At which biaxial strain in the (100) plane does NaLi3H4 (Pmmm) have a band gap of 4.298 eV? A deviation of up to 0.010 eV is accepted. The search uses HSE06@PBE calculations run in GPAW. Structures were not relaxed in this step. They had been relaxed beforehand with PBE. Runs are possible only at the following settings: -1.5, -0.75, 0, +0.75 and +1.5 %.

The first setting is 0 %. It yields 4.354 eV. This is above the target. A second point is needed to see the trend. It is taken at +1.5 % and gives 4.252 eV.

The last two results define a straight line. It meets the target near +0.82 %. The next run is at +0.75 %, the nearest available setting, and gives 4.303 eV. This value is within the tolerance around the target of 4.298 eV. The search is complete after three runs.